The aim is to find the pressure giving Mn2AlB2 (Cmmm) a maximum atomic spin moment of 0.00 μB, accurate to 0.01 μB. Each run is a PBEsol calculation in FLEUR. The set of possible runs is fixed: 0, 2.5, 5 and 7.5 GPa.

The first run, at 2.5 GPa, gives 0.21 μB. That is too high, and a single run does not show which way to go, so a second run is made at 5 GPa. It gives 0.14 μB.

That was a move in the right direction, though not far enough, so we go on to 7.5 GPa, which gives 0.00 μB. The result lies within the tolerance, which ends the search after three runs.